**Search over biaxial strain in the (001) plane for a chosen volume per atom of TiSiO4 (Cmmm)**

The volume per atom of TiSiO4 (Cmmm) was to be brought to 9.44 Å³, within 0.02 Å³, by choosing the biaxial strain in the (001) plane. Each run used rigid-ion Morse in LAMMPS 22 Jul 2025. Runs were possible only at -2, -1, 0, +1 and +2 %.

A first calculation at +2 % returned 9.61 Å³. The last value came out too high. As stretching a crystal usually gives it more volume, the appropriate side was clear, and +1 % produced 9.49 Å³. The last step went the right way but not far enough, so the next run was at 0 %. It gave 9.37 Å³. Between 0 % and +1 %, adjacent among the available settings, the result passed through 9.44 Å³. Neither run was within the tolerance, however. The best was +1 % (9.49 Å³). Linear interpolation placed the target at roughly +0.6 %.